# A crystal with a chosen minimum direct gap among crystals of space group P3m1

This entry searches 10 crystals of space group P3m1 for a minimum direct gap of 1.999 eV within 0.100 eV, calculating one candidate at a time by PBE in GPAW.

The following table collects the volumes per atom of the candidates, taken from earlier calculations.

| candidate | volume per atom (Å³) |
|---|---|
| SiGe3O8 | 20.70 |
| MgHgSe2 | 28.82 |
| Si3GeO8 | 18.58 |
| ZnCd2Te2Se | 31.48 |
| YGa3N4 | 13.59 |
| Al6AsP5 | 21.35 |
| ZnTe | 29.27 |
| AlIn2P3 | 24.39 |
| TiSi3C4 | 11.21 |
| ScAlP2 | 23.54 |

In earlier results for crystals of space group P3m1, crystals with a larger volume per atom mostly had a smaller minimum direct gap. I rely on this when picking the next candidate.

A first calculation, for MgHgSe2, gives a minimum direct gap of 0.335 eV.

The result stays under the target, so the next candidate should have a smaller volume per atom. For Al6AsP5, with 21.35 Å³, I get 1.932 eV.

The search is complete after two runs, since this is the crystal sought.